Screening crystals of space group R-3c by band gap

The task: among 10 crystals of space group R-3c, find one with a band gap of 1.175 eV, within 0.200 eV. Each candidate takes an HSE03 calculation in VASP, run one after another. All structures had first been relaxed with a separate method, PBE.

We already have the mean atomic mass for all of them, as listed below.

| candidate | mean atomic mass (u) |
|---|---|
| Tl2O3 | 91.35 |
| Rb3InO2 | 67.20 |
| Bi2O3 | 93.19 |
| AlInO3 | 37.96 |
| In2O3 | 55.53 |
| Ga2O3 | 37.49 |
| Rb3AuO2 | 80.90 |
| NaNO3 | 17.00 |
| Y2O3 | 45.16 |
| ScInO3 | 41.55 |

We can use a trend from earlier results: in crystals of space group R-3c, a higher mean atomic mass usually comes with a smaller band gap. The calculation for NaNO3, the first candidate, gives 4.692 eV. Too high. We pick a crystal with a higher mean atomic mass, Rb3InO2 (67.20 u), and get 0.416 eV. A linear estimate from the last two results points to a mean atomic mass near 58.29 u. The closest remaining candidate is In2O3, at 55.53 u, which gives 2.203 eV. After three runs, we stop. The results and the search rule point to a mean atomic mass between 55.53 u and 67.20 u for the wanted crystal. No candidate left untried has a value there. The nearest we found was 0.416 eV, for Rb3InO2.